**BaZrO3 (I4/mcm): finding the share of Ba replaced by Ca that gives the wanted volume per atom**

This entry records a search over share of Ba replaced by Ca for BaZrO3 (I4/mcm). The target is a volume per atom of 14.689 Å³, within 0.090 Å³, and each run is a SevenNet-l3i5+D3(BJ) calculation in SevenNet. The available runs cover 0, 25, 50, 75 and 100 % and nothing in between.

Starting at 100 %, I obtain 13.370 Å³.

My first run used a setting at one end of the available range, and the value came out too low. That left only the settings on one side. I ran 50 % next, and it gave 14.154 Å³.

A linear estimate gives about 16 %. The nearest available setting is 25 %, and there the value is 14.697 Å³.

At 25 % I get 14.697 Å³, which meets the target of 14.689 Å³. In total I made three runs.